We seek, among 11 films with (11-20) faces, a crystal whose electron affinity is 4.30 eV to within 0.08 eV. Each candidate is calculated in turn using PBE+D4 in CP2K. These calculations start from structures relaxed with PBE.

Earlier calculations give the following values of band gap for the candidates.

\begin{tabular}{lrrr}
\hline
candidate & crystal structure & film & band gap (eV) \\
\hline
AlGa2As3(11-20) & P3m1 & 6.1 Å & 0.4 \\
BaMg2P2(11-20) & P-3m1 & 8.8 Å & 1.5 \\
CuSi2P3(11-20) & P3m1 & 3.7 Å & 0.8 \\
Ga2SbP(11-20) & R3m & 6.2 Å & 0.2 \\
GaCuAsBr(11-20) & R3m & 8.1 Å & 1.3 \\
Al4SbAs2P(11-20) & – & 8 Å, Sb at the surface & 1.0 \\
AlGa3SbAs3(11-20) & P3m1 & 4.1 Å & 1.7 \\
Al8BiSbAs4P2(11-20) & – & 8 Å, Bi at the surface & 0.9 \\
Al2CS(11-20) & R-3m & 6.4 Å & 0.5 \\
AlGaPN(11-20) & R3m & 8.7 Å & 0.3 \\
LuAlO3(11-20) & R3c & 7.9 Å & 3.6 \\
\hline
\end{tabular}

Among films with (11-20) faces, a larger band gap mostly goes with a smaller electron affinity, according to earlier results. The search uses this rule. The first candidate is AlGaPN(11-20). Its electron affinity comes out as 4.40 eV. The value exceeds the target, so the choice moves to a larger band gap. AlGa2As3(11-20) (0.4 eV) gives 4.64 eV. This departs from the rule of thumb, since the result for AlGa2As3(11-20) moved away from the target. The band gap is not all that counts. The search continues. As the result is above the target, CuSi2P3(11-20) was chosen next for its larger band gap (0.8 eV). This gives 4.65 eV. The rule of thumb fails for CuSi2P3(11-20): its result is further from the target. The band gap does not account for everything, so the search goes on. Since the result is above the target, I moved to a larger band gap and took GaCuAsBr(11-20) (1.3 eV), which gave 3.86 eV. Drawing a straight line through the last two points gives a target band gap of about 1.0 eV. The candidate closest to this is Al4SbAs2P(11-20), with 1.0 eV. It yields 4.28 eV. This is the required crystal. The search took five runs.